### Matching a wanted interlayer binding energy within sheets that contain tellurium

Which of 13 sheets that contain tellurium has an interlayer binding energy of 0.5431 J/m², within 0.0100 J/m²? We calculate the interlayer binding energy one candidate at a time with MACE-MPA-0+D3(BJ) in MACE. Known values of the layer spacing, from earlier calculations, are as follows:

| candidate | form | layer spacing (Å) |
|---|---|---|
| MoTeSe | parallel, Te over Mo | 6.73 |
| GaInTeSe | parallel, Se over a hollow | 8.55 |
| Sb2Te3 | parallel, Te over Te | 11.15 |
| Bi2Te2Se | parallel, Te over Bi | 10.30 |
| InSbTe2Se | parallel, Te over Te | 10.63 |
| Sb2Te2Se | turned 180°, Te over Se | 10.83 |
| GaTe | turned 180°, Te over a hollow | 7.92 |
| WTeS | turned 180°, S over a hollow | 6.43 |
| ScSbTeSe2 | parallel, Te over a deeper Se | 9.51 |
| Bi2Te3 | turned 180°, Te over Te | 11.34 |
| HgPbTe2 | parallel, Te over Hg | 8.06 |
| BiSbTe2Se | parallel, Te over Te | 10.94 |
| Ga2TeSe | parallel, Te over Ga | 8.09 |

In earlier results for sheets that contain tellurium, the layer spacing and the interlayer binding energy mostly moved in opposite directions, with a larger layer spacing matching a lower interlayer binding energy. This informs which candidate comes next.

First, Ga2TeSe: the result is 0.3427 J/m². Since the value is below the target, we turn to WTeS, with a smaller layer spacing of 6.43 Å. It returns 0.7400 J/m². From the last two results, a linear estimate points to a layer spacing of roughly 7.25 Å. Among those left, MoTeSe is closest with 6.73 Å. It returns 0.5420 J/m². With this, the crystal that was looked for is found.